Adjusting biaxial strain in the (0001) plane to reach a chosen in-plane stress in Co3RuSi3Ge (R3)

Calculations with PET-OMat-S in UPET were used to find the biaxial strain in the (0001) plane that brought the in-plane stress of Co3RuSi3Ge (R3) to -5.211 GPa, within 0.500 GPa. Only the settings -1.5, -0.75, +0.75 and +1.5 % were available for runs.

Started at +0.75 %. Result: 2.498 GPa. So far the result was too high. It is known that more stretching needs more tensile stress. On that basis -0.75 % was chosen next. It gave -2.653 GPa. The last two results, joined by a straight line, put the target near -1.49 %. The next run was at -1.5 %, the closest available, and gave -5.444 GPa. That met the target within the tolerance. The search was closed after three runs.